Calculations with rSCAN in VASP 6.6.1 were used to determine at which share of Fe replaced by Ni the net spin moment per atom of Fe (fcc) came to 2.378 μB, within 0.070 μB. Prior to these calculations, PBEsol had been used to relax the crystal structures. The calculations were restricted to the settings 0, 25, 50, 75 and 100 %, and no other values were accessible.

Starting at 0 %, the first result was 2.541 μB.

At the outermost setting the value was too high. This left the settings on one side only, and of these 50 % was taken next. It gave 1.723 μB.

Since the target fell between the values at 0 % and 50 %, 25 % was chosen next. It gave 2.176 μB.

Although the target of 2.378 μB fell between the results for the neighbouring settings 0 % and 25 %, both missed it by more than the tolerance. The best of them was 0 %, which gave 2.541 μB. A linear estimate put the target at about 11 %.

All runs described above are listed below in the order in which they were carried out.

| share replaced (%) | net moment per atom (μB) |
|---|---|
| 0 | 2.541 |
| 50 | 1.723 |
| 25 | 2.176 |